The question was which of 10 crystals that contain zirconium had a density of 10.656 g/cm³, within 0.200 g/cm³. We calculated the density one candidate at a time, with SevenNet-0 in SevenNet.

The mean atomic mass did not need calculating. It was known for all candidates, as follows.

| candidate | structure | mean atomic mass (u) |
|---|---|---|
| ZrHf2NbN4 | P2/m | 74.6 |
| ZrHf3O8 | P-4m2 | 62.9 |
| ZrHfGe2O6 | R3m | 51.1 |
| ZrTiSi2 | Pmn2_1 | 48.8 |
| ZrVC2 | R-3m | 41.5 |
| Ba4ZrHfTi2O12 | Amm2 | 55.3 |
| Zr2HfTiO8 | C222 | 44.7 |
| ZrSiPbO6 | P2 | 46.9 |
| Ba2ZrNbO6 | P4/mmm | 55.5 |
| ZrTi2SnO8 | Imm2 | 36.1 |

The choice followed earlier results for crystals that contain zirconium. In these, the density was mostly higher where the mean atomic mass was higher.

The search began with ZrSiPbO6, which gave 3.599 g/cm³. Too low. The next candidate needed a higher mean atomic mass. ZrHf2NbN4 had 74.6 u and gave 10.566 g/cm³. This crystal met the target of 10.656 g/cm³. The search ended.